Task: find the biaxial strain in the (100) plane at which the mean nearest-neighbour distance of TaNbV2O10 (Pm) reaches 1.7721 Å, within 0.0020 Å. Each run calculates the mean nearest-neighbour distance with PBEsol in the unnamed plane-wave code. The available settings are -2.4, -1.2, 0, +1.2 and +2.4 %. Runs at other settings are not possible.

The search starts at +1.2 % with a result of 1.7838 Å. The current value is too high. Since stretching a crystal usually moves its atoms apart, the next run uses 0 %, which gives 1.7732 Å. That is close enough to 1.7721 Å, and no further runs are made.